Finding the biaxial strain in the (0001) plane that gives Fe4Si3Ge (R3) a target volume per atom

The question addressed here is what biaxial strain in the (0001) plane gives Fe4Si3Ge (R3) a volume per atom of 11.448 Å³, to within 0.020 Å³. Each step is a calculation with PBEsol, carried out in GPAW. The available settings are limited to 0, +1, +2 and +3 %.

A first calculation at 0 % returns 11.141 Å³.

It is known that stretching a crystal usually gives it more volume. As the value at this point was too low, +2 % was chosen next and returned 11.454 Å³. That lies close enough to 11.448 Å³, and the search stops after two runs.